The target is a band gap of 1.003 eV for PbTe (rock salt), within 0.005 eV, and the setting to be found is the pressure. All runs use r2SCAN in GPAW 26.7.0. Runs are possible at 0, 0.5, 1, 1.5 and 2 GPa and at no other setting.

At 0 GPa, the first calculation gives 1.039 eV. The starting setting sat at the edge of what is available, and the value it produced is too high. That leaves only settings on one side. Running 1 GPa next gives 0.990 eV. Drawing a straight line through the last two results gives about 0.73 GPa for the target. The closest setting that can be run is 0.5 GPa. It gives 1.014 eV. Since 0.5 GPa and 1 GPa are adjacent settings and their results enclose 1.003 eV without meeting the tolerance, no setting satisfies the search. The nearest result, 1.014 eV, belongs to 0.5 GPa. Linear interpolation between the two results suggests about 0.73 GPa for 1.003 eV.